Here is our question. Which of 11 crystals of space group I-4m2 has a formation energy of −0.634 eV/atom, within 0.060 eV/atom? We calculate the formation energy for one candidate at a time, using PBEsol in Quantum ESPRESSO.

We already know the volume per atom for every candidate from earlier calculations. Here they are.

| candidate | volume per atom (Å³) |
|---|---|
| Hg3Pb2Te5 | 38.993 |
| Bi2TeSe2 | 35.425 |
| TaAlO4 | 11.473 |
| Ga3Bi2P | 27.450 |
| SnSb2Te4 | 32.485 |
| GeBiSbTe4 | 31.470 |
| AlIn2As3 | 26.282 |
| Zn2Cd3TeS4 | 24.033 |
| Zr4CN2 | 13.862 |
| Al3Ga5N8 | 11.037 |
| In3As2P | 27.236 |

The volume per atom is a good guide here. For crystals of space group I-4m2, earlier results show that a larger volume per atom mostly means a higher formation energy. We choose candidates with this in mind.

First we calculate AlIn2As3. The result is −0.265 eV/atom. This result is too high. So we pick a crystal with a smaller volume per atom. We choose Zn2Cd3TeS4, whose volume per atom is 24.033 Å³. It gives −0.600 eV/atom. This crystal fits. The search is over.